## Sheets that contain selenium screened for a given band gap

The question was which of 12 sheets that contain selenium would give a band gap of 0.684 eV, with a tolerance of 0.050 eV. Candidates were calculated one after the other with PBE+D3 in VASP.

We started from the mean nearest-neighbour distance of the candidates, which earlier calculations had already provided, as given below.

| candidate | form | mean nearest-neighbour distance (Å) |
|---|---|---|
| Bi2Te2Se | 3 layers | 3.0682 |
| Ga2TeSe | single layer | 2.5192 |
| Sb2Se3 | 2 layers | 2.6754 |
| Ga6Te3Se2S | single layer | 2.5008 |
| Bi2Se3 | turned 180°, Se over Bi | 2.9112 |
| AlGaSeS | single layer | 2.3873 |
| As2Se3 | single layer | 2.6688 |
| Al5GaSe3S3 | single layer | 2.3591 |
| GaInSe2 | turned 180°, Se over a hollow | 2.5786 |
| In2SeS | single layer | 2.6050 |
| AlGa5Se3S3 | single layer | 2.3788 |
| SnSeS | single layer | 2.6485 |

Earlier results for sheets that contain selenium showed that those with a larger mean nearest-neighbour distance mostly had a smaller band gap, and this guided the choice of candidates.

The first candidate was In2SeS, whose band gap came out at 1.627 eV. With the result too high, we chose Bi2Se3, whose mean nearest-neighbour distance of 2.9112 Å was larger. Its calculation gave 0.569 eV. Since the value was too low, the next candidate had a smaller mean nearest-neighbour distance. This was As2Se3, with a mean nearest-neighbour distance of 2.6688 Å, and it gave 0.679 eV. With this result close enough to 0.684 eV, the search among the crystals was complete.